The aim here is to find, among 12 films that contain niobium, one with a work function of 4.539 eV to within 0.050 eV. Each candidate gets its own PBE calculation in Quantum ESPRESSO, one after the other.

For each candidate, the mean nearest-neighbour distance is known from calculations done before. The values are:

| candidate | crystal structure | film | mean nearest-neighbour distance (Å) |
|---|---|---|---|
| TiNb2MoN4(11-20) | P-6m2 | 4.4 Å | 2.039 |
| Nb5VN3(010) | Cm | 9.1 Å | 2.064 |
| Nb2WMo(010) | Cmm2 | 4.6 Å | 2.647 |
| TaNbMo2(010) | – | 9 Å, Nb at the surface | 2.732 |
| NbAs2(100) | C2/m | 16.4 Å | 2.636 |
| TaNb2CN2(001) | Immm | 9.5 Å | 2.131 |
| NbMo(010) | Cmmm | 11.5 Å | 2.742 |
| Ta2NbN3(10-10) | P-62m | 4.4 Å | 2.110 |
| Ta2NbC3(010) | Immm | 9.0 Å | 2.138 |
| NbTe4(110) | P4/mcc | 18.7 Å | 2.873 |
| HfNbCN(11-20) | R3m | 9.6 Å | 2.150 |
| Nb2VCN2(001) | I4/mmm | 20.0 Å | 2.089 |

We lean on earlier results for films that contain niobium, in which a larger mean nearest-neighbour distance mostly goes together with a larger work function.

1. Our first calculation, for Ta2NbN3(10-10), gives 4.227 eV.
2. The value is too low, so we went for Ta2NbC3(010), which has a larger mean nearest-neighbour distance of 2.138 Å. It gives 3.515 eV.
3. The rule of thumb did not hold for Ta2NbC3(010), whose result is further from the target. Other factors besides the mean nearest-neighbour distance play a part, so we keep going. Since we fell short, the next candidate is NbMo(010), whose mean nearest-neighbour distance is larger at 2.742 Å. It comes out at 4.505 eV.

That does it. NbMo(010) gives 4.505 eV, which meets the target of 4.539 eV, after three runs in total.